SrO (rock salt): the biaxial strain in the (001) plane that gives a wanted strain normal to the plane

At which biaxial strain in the (001) plane does the strain normal to the plane of SrO (rock salt) reach −0.361 %, within 0.080 %? Calculations with PBEsol in VASP answer this. Runs are available only at -1.6, -0.8, +0.8 and +1.6 %.

A first calculation at −1.6 % yields 0.854 %. −0.8 % is run next, because the value is too high and a crystal that is stretched in a plane usually gets thinner across it. It gives 0.420 %. A straight line through the last two runs reaches the target near +0.64 %. The nearest available setting, +0.8 %, gives −0.407 %. That matches −0.361 % within tolerance, so the search stops here, after three runs.